**Biaxial strain in the (001) plane as a handle on the volume per atom of TiSi (Cmmm)**

We look for the biaxial strain in the (001) plane that gives TiSi (Cmmm) a volume per atom of 14.47 Å³, within 0.02 Å³, using PBEsol calculations in VASP. You may choose from 0, +0.75, +1.5 and +2.25 %, and no other settings are possible.

Starting at 0 %, the result is 14.10 Å³. So far the result is too low, and it is known that stretching a crystal usually gives it more volume. The search therefore continues with +0.75 % and obtains 14.22 Å³. The last two runs, joined by a straight line, point to about +2.31 %. At +2.25 %, the nearest setting available, the result is 14.48 Å³. With this, the result is within the tolerance and we stop after three runs.